### Tuning the lattice parameter a of Pb2TeSe (R-3m) by pressure

To establish the pressure that gives Pb2TeSe (R-3m) a lattice parameter a of 4.424 Å, within 0.003 Å, a series of PBEsol calculations is run in Quantum ESPRESSO 7.5. Calculations are available only at 0, 0.5, 1 and 2 GPa.

Starting at 0 GPa, the calculation gives 4.430 Å. So far the result is too high. It is known that pressure usually shortens the lattice parameters. The search therefore moves to 1 GPa, and the result there is 4.402 Å. As the target falls between the values obtained at 0 GPa and 1 GPa, an intermediate run is made at 0.5 GPa. The result is 4.416 Å. Between the neighbouring settings 0 GPa and 0.5 GPa the result passes through 4.424 Å, but neither setting gives a value within the tolerance. The closest result, 4.430 Å, belongs to 0 GPa. A linear estimate places the target at about 0.21 GPa.

The table below summarises every run described above, in the sequence in which it was performed.

\begin{tabular}{lr}
\hline
pressure (GPa) & a (Å) \\
\hline
0 & 4.430 \\
1 & 4.402 \\
0.5 & 4.416 \\
\hline
\end{tabular}